UPET calculations with PET-MAD-S 1.6 guide the search. The target is a lattice parameter c of 11.468 Å for CdSnAs2 (I-42d), within 0.040 Å. We vary the share of Sn replaced by Ge. Only a fixed set of settings is available: 0, 25, 50, 75 and 100 %.

The search starts at 100 %, with a result of 11.276 Å.

With the first run placed at the extreme end of the range and its result too low, the search could only move in one direction. 75 % was therefore tried next, giving 11.474 Å.

The result is within the tolerance, so no further run is needed.